We have 13 crystals of space group I4/m. We want one with a band gap of 2.97 eV, give or take 0.20 eV. Each candidate is calculated in turn, using LDA in GPAW 26.7.0.

The table below lists the mean atomic mass of each candidate. These values are already known.

\begin{tabular}{lr}
\hline
candidate & mean atomic mass (u) \\
\hline
Sr2ZrRuO6 & 46.35 \\
TaPb2BiO6 & 90.03 \\
Sr2MgWO6 & 47.94 \\
Sr2ZnWO6 & 52.05 \\
Li2LuCl5 & 45.76 \\
ScAu4 & 166.57 \\
Sr2TaGaO6 & 52.19 \\
Ca2TaGaO6 & 42.68 \\
HfTiPb2O6 & 73.68 \\
TiAlBi2O6 & 58.88 \\
Ca2TaAlO6 & 38.41 \\
Sr2ZrNbS2O4 & 48.75 \\
Sr4CaO5 & 47.06 \\
\hline
\end{tabular}

We can use a trend seen in crystals of space group I4/m. Those with a higher mean atomic mass mostly have a smaller band gap.

First up: ScAu4. We get a band gap of 0.00 eV.

Since the value is too low, a crystal with a lower mean atomic mass is chosen next. This is HfTiPb2O6, with 73.68 u, and it gives 2.03 eV.

With the result below the target, the search moved to TiAlBi2O6, whose mean atomic mass is lower at 58.88 u, and obtained 0.00 eV.

TiAlBi2O6 did not behave as the rule of thumb predicts. Its result lies further from the target. So more than the mean atomic mass is at play. On to the next step. To bring the value up, the next candidate has a lower mean atomic mass: Ca2TaGaO6 (42.68 u). The result is 4.40 eV.

A linear estimate from the last two results points to a mean atomic mass near 47.95 u. The closest remaining candidate is Sr2MgWO6, with 47.94 u. Its result is 3.03 eV.

This crystal meets the target, 2.97 eV, and we stop after five runs.